Among 12 crystals that contain scandium, a crystal with a mean nearest-neighbour distance of 1.9111 Å (tolerance 0.0080 Å) is sought. Candidates are calculated one after the other with rigid-ion Morse using LAMMPS.

For each candidate, the mean atomic mass is available in advance, as shown below.

```
candidate     structure  mean atomic mass (u)
Sc4Zr3O12           R-3                 33.97
ScAl3O6             R-3                 22.19
Sc2O3               R3m                 27.58
Sc2O3             P-3m1                 27.58
Sc2ZnSnO6         P-6m2                 37.00
CaSc2TiO6          Imm2                 27.39
ScFeO3              R32                 29.76
Sc2Si2O7          Fd-3m                 23.46
Mg2ScAl3O8         R-3m                 21.61
ScAlMgO4           Imma                 22.89
MgSc2ZnAl2O8       Imm2                 25.83
Li2ScAlO4         P-3m1                 18.73
```

In earlier results for crystals that contain scandium, the mean atomic mass and the mean nearest-neighbour distance mostly rise together: a higher mean atomic mass is accompanied by a larger mean nearest-neighbour distance. The choice of candidates follows this trend.

For ScFeO3, the first candidate, a mean nearest-neighbour distance of 2.0127 Å is calculated.

As the value lies above the target, ScAlMgO4 is selected, having a lower mean atomic mass of 22.89 u. It gives 1.9633 Å.

Since the result is too high, a lower mean atomic mass is required. The candidate Li2ScAlO4 (18.73 u) gives 1.9139 Å.

The search is ended here, since this crystal is the one sought. It was found after three runs.